The target is a mean nearest-neighbour distance of 2.6129 Å for CdSe (wurtzite), within 0.0010 Å. The setting to vary is the pressure. Each run uses PBEsol in VASP. The available settings are 0, 0.5, 1 and 1.5 GPa, and no others.

First run: 0.5 GPa. Result: 2.6282 Å. At this point the value is too high. The next setting follows from a known fact: pressure usually brings the atoms closer together. So we take 1.5 GPa. This gives 2.6129 Å. This meets the target 2.6129 Å. No further runs are needed.